Sought is the biaxial strain in the (0001) plane at which ZrTiS4 (P-3m1) has a mean nearest-neighbour distance of 2.4862 Å, within 0.0020 Å. Calculations with PBE+D3(BJ) in GPAW are used. Calculations can be carried out only at -2.4, -1.2, 0, +1.2 and +2.4 %.

A first run is made at +1.2 %, giving 2.4958 Å.

It is known that stretching a crystal usually moves its atoms apart. With the current value too high, 0 % was therefore chosen next, and 2.4869 Å was obtained.

With this, 2.4862 Å is matched within the tolerance after two runs, and the search is closed.